### Looking through crystals of three elements for a target minimum direct gap

To find, among 10 crystals of three elements, the one with a minimum direct gap of 3.154 eV, within 0.100 eV, I calculated the candidates one by one using r2SCAN in VASP.

The following table gives the volume per atom of all the candidates, as found in earlier calculations.

```json
[
  {"candidate": "ScCu3Se3 (R-3)", "volume per atom (Å³)": 18.518},
  {"candidate": "Pb3Te2Se (P-3m1)", "volume per atom (Å³)": 32.972},
  {"candidate": "ZrTi3O8 (Pmmm)", "volume per atom (Å³)": 11.082},
  {"candidate": "Mg3Se2S (P-3m1)", "volume per atom (Å³)": 19.407},
  {"candidate": "Zn2As2O7 (C2/m)", "volume per atom (Å³)": 11.942},
  {"candidate": "ThNiSn (half-Heusler)", "volume per atom (Å³)": 23.541},
  {"candidate": "ScCuSe2 (I-42d)", "volume per atom (Å³)": 24.265},
  {"candidate": "Si5SnC6 (R3)", "volume per atom (Å³)": 11.165},
  {"candidate": "Sr4Nb2O9 (P-3m1)", "volume per atom (Å³)": 15.377},
  {"candidate": "Al3InP4 (P-4m2)", "volume per atom (Å³)": 21.674}
]
```

The choice was guided by earlier results for crystals of three elements, where those with a larger volume per atom mostly have a smaller minimum direct gap. To begin with I took ScCuSe2, which gave 1.462 eV. Being too low, the result pointed to a crystal with a smaller volume per atom. That was Zn2As2O7, at 11.942 Å³, with a result of 3.122 eV. This is therefore the crystal the search was meant to find, reached after two runs.